Choosing the biaxial strain in the (100) plane that gives HfSnO4 (Cmmm) a wanted density

We want the biaxial strain in the (100) plane at which HfSnO4 (Cmmm) has a density of 8.00 g/cm³, give or take 0.02 g/cm³. To find it we run AM05 calculations with SIESTA. Keep in mind, though, that runs are possible at -0.8, 0, +0.8 and +1.6 % and nowhere in between.

We start at -0.8 %, which gives 8.07 g/cm³.

The value so far is too high, and since stretching a crystal usually lowers its density, the next setting to try is 0 %, which gives 7.96 g/cm³. What we end up with is a target, 8.00 g/cm³, caught between -0.8 % and 0 %, two adjacent settings whose results both miss it by more than the tolerance. Of the two, 0 % comes closer, giving 7.96 g/cm³, and a linear estimate between them places the target at about -0.29 %.